**The thickness of a film with (11-20) faces at which ZnCdTeSe (R3m) reaches a set minimum direct gap**

The target is a minimum direct gap of 1.15 eV for ZnCdTeSe (R3m), with a tolerance of 0.03 eV. The setting varied is the thickness of a film with (11-20) faces. Each run uses PBE in the unnamed code. Calculations are available only at 6.6, 10.9, 15.3 and 19.7 Å.

The starting point is 19.7 Å. There the value is 1.02 eV. A value that is too low came from the first run. That run used a setting at the end of the range. The remaining candidates all lie on one side. 15.3 Å comes next. The result is 1.13 eV. The result matches the target of 1.15 eV within the tolerance. No further run is needed.